**Screening crystals of space group P3m1 for a target effective electron mass**

Among 14 crystals of space group P3m1, one with an effective electron mass of 0.479 mₑ ± 0.020 mₑ is sought. Each candidate is calculated in turn, using GLLB-SC in GPAW 26.7.0. Structures: relaxed with r2SCAN prior to these calculations. Previously calculated minimum direct gaps of the candidates are as follows.

| candidate | minimum direct gap (eV) |
|---|---|
| Zn3HgTe4 | 0.83 |
| MgCdHgSe3 | 1.00 |
| CdPbS2 | 3.09 |
| Zn3Cd3TeS5 | 0.84 |
| Al5InN6 | 2.69 |
| AlGa3Sb4 | 0.35 |
| Zn3HgSe4 | 0.85 |
| MgZnTeSe | 1.20 |
| MgCdHgTe3 | 0.84 |
| BeCd2Se3 | 1.90 |
| MgSnPbS3 | 1.08 |
| Zn3HgS4 | 1.88 |
| MgZn3Se4 | 2.59 |
| ZrSi7C8 | 1.47 |

Among crystals of space group P3m1, a larger minimum direct gap mostly goes with a larger effective electron mass, according to earlier results. The search uses this. Starting with Zn3HgTe4, the calculation gives 0.065 mₑ. Below target. Al5InN6, whose minimum direct gap is larger at 2.69 eV, gives 0.442 mₑ. The last two results, joined by a straight line, place the target near a minimum direct gap of 2.87 eV. CdPbS2, with 3.09 eV, is closest of those left. Result: 0.472 mₑ. This crystal satisfies the search for 0.479 mₑ. Total: three runs.